The share of Pt replaced by Ag at which the distance to the site's neighbours of PtSi (Pnma) comes to 2.7604 Å, within 0.0030 Å, is sought. Calculations were performed with rev-vdW-DF2 in CP2K. No settings other than 0, 6.25, 12.5 and 25 % were considered in the calculations.

At 6.25 %, the first run yields 2.7286 Å.

The value is too low. Since one run does not show which way to go, a second run is made at 12.5 %. It gives 2.7301 Å.

The last step did not go far enough, although in the right direction. The next run is made at 25 %, yielding 2.7616 Å.

This value lies within the tolerance, so the search was concluded after three runs.

From an interpolation between the runs, exactly 2.7604 Å is expected at about 24.52 %.